This report follows a search among 11 crystals of space group Pm. The target is a band gap of 1.89 eV within 0.03 eV, and we calculate each candidate with PBE0@PBE in GPAW 26.7.0. Before these calculations, PBE+D3(BJ) relaxes all crystal structures. Each candidate comes with a known mean atomic mass, listed below.

```
candidate	mean atomic mass (u)
W4SeS7	86.56
WSeS	98.29
Al4Se3S	47.11
SbAs7S12	51.55
WMoSe2S2	83.64
In4Se3S	91.03
WMo3Se3S5	72.41
GeSn3Se3S5	68.83
Ga4Se3S	68.48
Bi2SeS2	112.21
W2SeS3	90.47
```

For crystals of space group Pm, earlier results show that the band gap mostly falls as the mean atomic mass rises, with a higher mean atomic mass giving a smaller band gap. This steers the search.

First we calculate Ga4Se3S and obtain 2.42 eV. The result is too high, so we move to a crystal with a higher mean atomic mass: WSeS, with 98.29 u. It gives 1.90 eV. This is the crystal in question, and the search ends after two runs.